This search covers 13 crystals that contain niobium. The target is a formation energy of -2.6296 eV/atom, within 0.0600 eV/atom. We run PBEsol in VASP for one candidate at a time.

For every candidate, the mean atomic mass is known in advance. Here it is.

```
candidate    structure  mean atomic mass (u)
NbRu         NiAs type                  97.0
Ti3Nb2Cr3N8         Pm                  37.3
ZrNbSi4           Amm2                  49.4
Nb15Sn           Pm-3m                  94.5
Nb2CN             R-3m                  53.0
Nb2CN             Pmmn                  53.0
Zr2NbWC4          C2/m                  63.4
LiNbS2           P-6m2                  41.0
NbCo2        CdI2 type                  70.3
NbAl2WN4          P3m1                  48.3
TiNbV2Si4         Pmm2                  44.4
KNaNb2O6           R3m                  34.4
TaNb4P5          P-6m2                  70.7
```

We use a trend from earlier results. In crystals that contain niobium, a higher mean atomic mass usually comes with a higher formation energy. First we calculate Ti3Nb2Cr3N8. Its formation energy is -1.2379 eV/atom. The value is above the target. So the next crystal should have a lower mean atomic mass. KNaNb2O6 has 34.4 u, and it gives -2.6173 eV/atom. This matches the target of -2.6296 eV/atom. The search ends here.